Which of 9 germanium-doped crystals that contain nitrogen has a substitution energy of 0.47 eV, to within 0.10 eV? The substitution energy is obtained candidate by candidate from PBE calculations in the unnamed plane-wave code.

Values of change in volume per atom for the candidates, obtained in earlier calculations, are collected in the table below.

| candidate | crystal structure | defect | change in volume (%) |
|---|---|---|---|
| Al2In6AsN7 | Cm | Ge-doped, cell of 32 atoms | -1.88 |
| GaInN2 | R3m | Ge-doped, cell of 28 atoms | 0.76 |
| Al3GaIn2N6 | P3m1 | Ge-doped, cell of 36 atoms | 4.68 |
| AlIn4Sb3N2 | R3m | Ge-doped, cell of 30 atoms | -1.89 |
| B2PN | P3m1 | Ge-doped, cell of 36 atoms | 0.51 |
| ScAlGa2N4 | P-42m | Ge-doped, cell of 32 atoms | 1.34 |
| AlGaPN | R3m | Ge-doped, cell of 28 atoms | 2.15 |
| ZnSiN2 | P3m1 | Ge-doped, cell of 36 atoms | 5.28 |
| GaN | wurtzite | Ge-doped, cell of 36 atoms | 1.07 |

Among germanium-doped crystals that contain nitrogen, a larger change in volume per atom has in earlier results mostly gone together with a higher substitution energy, and the selection follows this relation.

The initial calculation, for Ge-doped AlIn4Sb3N2, yields 0.21 eV.

The value lies below the target. The search therefore moves to Ge-doped B2PN, with a larger change in volume per atom of 0.51 %, and obtains 2.37 eV.

A straight line through the last two results places the target at a change in volume per atom of about -1.60 %. Of the remaining candidates, Ge-doped Al2In6AsN7 comes closest (-1.88 %) and gives 0.44 eV.

This crystal thus meets the target of 0.47 eV within the tolerance and ends the search after three runs.